# Which of the point defects in crystals that contain copper has the wanted change in volume per atom?

I searched 9 point defects in crystals that contain copper for one with a change in volume per atom of 1.48 %, allowing 0.20 % either way. The change in volume per atom of each candidate came from a separate HSEsol calculation in the unnamed code. We already have the distance to the site's neighbours of each candidate from previous calculations. They are:

```
candidate	crystal structure	defect	mean distance to neighbours (Å)
Cu3Ge	P6_3/mmc	Ag-doped, cell of 24 atoms	2.664
Cu3AsSe4	I-42m	6.67% Cd	2.625
InCuSe2	I-42d	Co-doped, cell of 40 atoms	2.417
Cu2GeS3	Imm2	Cd-doped, cell of 30 atoms	2.492
GaCuO2	Pna2_1	12.5% Al	1.761
BaCu6As2	P4/mmm	P-doped, cell of 36 atoms	2.327
Cu3Pd	Cu3Au type	Au-doped, cell of 32 atoms	2.616
GaCuSe2	I-42d	O-doped, cell of 40 atoms	2.281
CuBC4N4	P-43m	Al-doped, cell of 40 atoms	1.826
```

Among point defects in crystals that contain copper, a larger distance to the site's neighbours has mostly gone with a larger change in volume per atom in earlier results. I used that to guide the choice. I started with Cd-doped Cu2GeS3, which gives 3.16 %. The value is too high. Going to a smaller distance to the site's neighbours leads to O-doped GaCuSe2 at 2.281 Å, which gives -1.82 %. From a linear estimate based on the last two results, a distance to the site's neighbours of about 2.421 Å is needed. Among the remaining crystals Co-doped InCuSe2, at 2.417 Å, is nearest to that. It gives -1.62 %. So the search ends here with no hit. It is worth seeing how that conclusion is reached. The results and the guiding rule together say the wanted crystal should have a distance to the site's neighbours between 2.417 Å and 2.492 Å, and when I checked the candidates we had not run yet, none of them fell between those values. The closest result was Cd-doped Cu2GeS3's, at 3.16 %.